Among 10 crystals of space group R3, we look for one with a Debye temperature of 360 K within 20 K, calculating candidates one at a time with PET-OMAD-S in UPET 0.3.1.

Values of mean nearest-neighbour distance for all candidates, taken from earlier calculations, are as follows.

| candidate | mean nearest-neighbour distance (Å) |
|---|---|
| Ru4Si3Ge | 2.3919 |
| HfSi5C6 | 1.9039 |
| Co3PdSi4 | 2.3247 |
| Co3NiSi4 | 2.3015 |
| ZrSi5C6 | 1.9047 |
| MgZnGe2O6 | 1.9018 |
| TiAg2WO6 | 1.9576 |
| Li2TiMoO6 | 1.8571 |
| ScAlGaInSe6 | 2.5811 |
| Co3PtSi4 | 2.3416 |

Earlier results for crystals of space group R3 show that those with a larger mean nearest-neighbour distance mostly have a lower Debye temperature, which guides the choice. First, Co3PdSi4 is calculated, giving 523 K. Too high. The next candidate has a larger mean nearest-neighbour distance: ScAlGaInSe6, at 2.5811 Å, gives 246 K. From the last two results, a straight line suggests a mean nearest-neighbour distance of about 2.4756 Å. Ru4Si3Ge, with 2.3919 Å, is nearest among the rest and gives 440 K. The search ended with no match. The guiding rule and the results so far place the mean nearest-neighbour distance of the wanted crystal between 2.3919 Å and 2.5811 Å. No untried candidate lies in this interval. Closest result: Ru4Si3Ge, with 440 K.